## Screening crystals that contain silver by mean nearest-neighbour distance

This search looks for a crystal among 13 crystals that contain silver whose mean nearest-neighbour distance comes to 2.95 Å, to within 0.04 Å. Each is calculated in turn with CHGNet 0.3.0 in the chgnet package.

Mean atomic mass, already available, per candidate:

| candidate | mean atomic mass (u) |
|---|---|
| TaNbAg2O6 (R3) | 59 |
| InAgMo2O8 (I-4) | 45 |
| CdAg (WC type) | 110 |
| AgGaS2 (I-42d) | 60 |
| InAgS2 (I-42d) | 72 |
| AlNi2Ag (F-43m) | 63 |
| Cs2AgSbF6 (Fm-3m) | 61 |
| LiAgSn2 (P-3m1) | 88 |
| TaAgO3 (P4/mbm) | 67 |
| AlCoAgO3 (Imm2) | 40 |
| Ni3Ag3Au2Sn4 (P2/m) | 114 |
| MgAg3 (Cu3Au type) | 87 |
| TaAgO3 (R-3c) | 67 |

For crystals that contain silver, a higher mean atomic mass has mostly gone with a larger mean nearest-neighbour distance in earlier results. That trend steers the selection. The first crystal calculated is AlNi2Ag, with a mean nearest-neighbour distance of 2.57 Å. Result too low. Next candidate MgAg3, mean atomic mass 87 u, higher than before. Result 2.95 Å. That matches the target of 2.95 Å, so this crystal is the answer. Search closed after two runs.